# The biaxial strain in the (0001) plane at which V2GaC (P6_3/mmc) reaches a chosen density

Using HSE12 in the unnamed plane-wave code, I searched for the biaxial strain in the (0001) plane at which the density of V2GaC (P6_3/mmc) equals 6.66 g/cm³, within a tolerance of 0.02 g/cm³. As it stands, we can compute results at -1, 0, +1 and +2 % and at no other settings.

The starting point was 0 %, where the result was 6.63 g/cm³. It is known that stretching a crystal usually lowers its density. As the value was too low, the next run used -1 %, and the result was 6.72 g/cm³. No setting meets the requirement. The target of 6.66 g/cm³ lies between the results for -1 % and 0 %, which are neighbouring settings, but neither result is within the tolerance. The closer of the two is 0 %, with 6.63 g/cm³. A straight line between the two results reaches 6.66 g/cm³ at about -0.3 %.